Calculations with PBEsol in VASP are used to find the biaxial strain in the (001) plane at which the strain normal to the plane of CoNi4Si10 (I4/m) is -2.511 %, within 0.200 %. The available runs are restricted to -2, -1, +1 and +2 %, and no intermediate settings can be computed.

The initial run is made at -2 % and yields 2.272 %.

The current value is too high. It is known that a crystal that is stretched in a plane usually gets thinner across it. The search therefore moves to +1 %, which yields -1.192 %.

From a linear estimate based on the last two runs, the target lies at about +2.1 %. The next run is therefore made at +2 %, the nearest available setting, and gives -2.584 %.

The result is within the tolerance, so the search is complete after three runs.